Task: find the pressure that gave GaAlP2 (R3m) a volume per atom of 19.604 Å³, to within 0.060 Å³. The calculations were done with PBEsol in Quantum ESPRESSO. Only 0, 1.5, 3 and 6 GPa were open to calculation, so the answer had to be chosen from among these values.

The first run, at 6 GPa, gave 19.052 Å³. At this stage the value was too low. It is known that pressure lowers the volume per atom. The search therefore continued with 1.5 GPa, and the result was 19.913 Å³.

A straight line through the last two runs reached the target at about 3.1 GPa. The nearest available setting was 3 GPa, which gave 19.604 Å³. This fell within the tolerance, so the search was complete after three runs.